To find where the minimum direct gap of BN (wurtzite) comes to 10.162 eV, within 0.020 eV, we vary the biaxial strain in the (10-10) plane and calculate each setting with G0W0@PBE in VASP. The structures come from an earlier relaxation with PBEsol. Only the settings -0.8, 0, +0.8 and +1.6 % are available for calculation.

Starting at +1.6 %, we get 10.112 eV. The search starts at an extreme setting, and the value there is too low. That leaves only one direction to go. Setting 0 % comes next and yields 10.258 eV. A linear estimate from the last two results points to about +1.05 %. We run the closest setting, +0.8 %, and get 10.217 eV. The target of 10.162 eV falls in the gap between neighbouring settings +0.8 % and +1.6 %, and both results miss it by more than the tolerance. The search therefore settles on the nearer one, +1.6 %, with 10.112 eV, and notes that a straight line between the two results meets the target at about +1.22 %.